Computational screening of crystals that contain tellurium by minimum direct gap

Among 11 crystals that contain tellurium, we search for one with a minimum direct gap of 1.3 eV within 0.1 eV. Candidates are computed one by one using PBEsol in the unnamed code. As a starting point, the table below gives the shortest interatomic distance of each candidate from earlier calculations.

| candidate | shortest distance (Å) |
|---|---|
| ZnTe (zinc blende) | 2.627 |
| MoTe2 (2H-MoS2 type) | 2.688 |
| CdGa2Te4 (I-4) | 2.631 |
| K2Te (antifluorite) | 3.503 |
| TeO2 (fluorite) | 2.305 |
| Ge2Sb2Te5 (P-3m1) | 2.948 |
| MoTe2 (P6_3/mmc) | 2.688 |
| SrTe (rock salt) | 3.303 |
| SnTeO3 (R3c) | 1.945 |
| TeO2 (P4_12_12) | 1.911 |
| PbTe (rock salt) | 3.221 |

Guided by earlier results for crystals that contain tellurium, in which a larger shortest interatomic distance mostly accompanies a smaller minimum direct gap, the search picks candidates accordingly.

First in line is CdGa2Te4, with a minimum direct gap of 1.1 eV. A smaller shortest interatomic distance is needed, and ZnTe (2.627 Å) is calculated next, returning 1.2 eV. This crystal is the one sought, and the search ends after two runs.